Ga3AlAs4 (Pm): adjusting share of Ga replaced by In to reach a wanted mean nearest-neighbour distance

For Ga3AlAs4 (Pm), we look for the share of Ga replaced by In that brings the mean nearest-neighbour distance to 2.59 Å, allowing a tolerance of 0.01 Å. Each run is a calculation with PET-OMat-S in UPET 0.3.1. The calculations are limited to a fixed set of settings, namely 0, 16.7, 50, 83.3 and 100 %, and no values in between are available.

Starting at 16.7 %, we find 2.50 Å. We are too low, but one run does not show which direction raises the value. A second run at 83.3 % gives 2.56 Å. Since the change went the right way but not far enough, the next run is at 100 %. It gives 2.59 Å. The result is close enough to the target of 2.59 Å, and no further runs are needed.